**Finding the uniaxial strain along z that gives Ge (diamond) a chosen pressure**

Using LDA in the unnamed code, we look for the uniaxial strain along z that brings the pressure of Ge (diamond) to -1.8 GPa, within 0.1 GPa. We treat the settings as a discrete list: -3, -2.5, -1.5, -1, -0.5, +0.5, +1, +1.5, +2, +2.5 and +3 %. A run at any value outside this list is not possible.

We start with +2 % and obtain -1.3 GPa. So far the result is too high. We know that stretching a crystal lowers the pressure in it. This points us to +3 %, and the run there gives -2.0 GPa.

The last two runs, joined by a straight line, put the target at about +2.71 %. We take +2.5 % as the nearest setting and find -1.7 GPa. The result matches -1.8 GPa within the tolerance, which ends the search.